At which pressure does the lattice parameter a of La2MgTiO6 (P2_1/c) reach 5.556 Å, within 0.005 Å? Calculations with PBE in Quantum ESPRESSO 7.5 answer this. The available settings are 0, 3, 6, 9 and 12 GPa, and no others.

The first run is at 0 GPa. It gives 5.586 Å. At this point the value is too high. The next setting follows from a known fact: pressure usually shortens the lattice parameters. So we take 6 GPa. This gives 5.532 Å.

A linear estimate from the last two runs gives about 3.3 GPa. The closest setting we can use is 3 GPa. The result is 5.558 Å. This is within the tolerance of the target value. We stop here after three runs.

The table below lists all runs in the order in which they were made.

```
pressure (GPa),a (Å)
0,5.586
6,5.532
3,5.558
```